**A search over crystals of space group R3m for a target mean nearest-neighbour distance**

The goal is a mean nearest-neighbour distance of 2.498 Å, within 0.020 Å. The candidates are 11 crystals of space group R3m. We compute them one by one using r2SCAN in the unnamed code. One thing is known in advance: the mean atomic mass. This table gives it for each candidate.

| candidate | mean atomic mass (u) |
|---|---|
| Nb2Si3Sn2C3 | 54.4 |
| Tl8Te2SeC4S | 128.1 |
| GeSe | 75.8 |
| Al4Ga3P7 | 38.1 |
| Ga4In3As7 | 82.0 |
| Ti2AlNi2P | 45.2 |
| BeCd4Te4Se | 104.8 |
| Hg5TeSeS3 | 130.6 |
| GaAlN2 | 31.2 |
| ZnBe3Te2S2 | 51.5 |
| In3Au2Sn | 142.9 |

For crystals of space group R3m, a higher mean atomic mass mostly goes with a larger mean nearest-neighbour distance. That is what earlier results show. So it guides which candidate we pick.

Take Nb2Si3Sn2C3 first. It gives 2.148 Å.

Too low. We move to BeCd4Te4Se, whose mean atomic mass is higher at 104.8 u. That gives 2.667 Å.

Fit a line through the two latest results. It suggests a mean atomic mass of roughly 88.4 u. Among the rest, Ga4In3As7 is closest with 82.0 u. That gives 2.492 Å.

This is close enough to 2.498 Å. So this crystal is the one we wanted.